Calculations with PBEsol, performed in Quantum ESPRESSO, were used to establish at which strain along [0001] under uniaxial stress the band gap of SiC (R3m) came to 1.829 eV within a tolerance of 0.008 eV. Only the settings 0, +1.2, +2.4 and +3.6 % were accessible to the calculations.

The search began at 0 %, where the result was 1.882 eV. Because the opening run sat at an extreme of the range and its result exceeded the target, the search continued from the one side left open. Setting +2.4 % was tried next and yielded 1.781 eV. A straight line through the last two results reached the target at about +1.3 %. The nearest available setting was +1.2 %, which gave 1.834 eV. As this was within the tolerance, the search stopped at that point.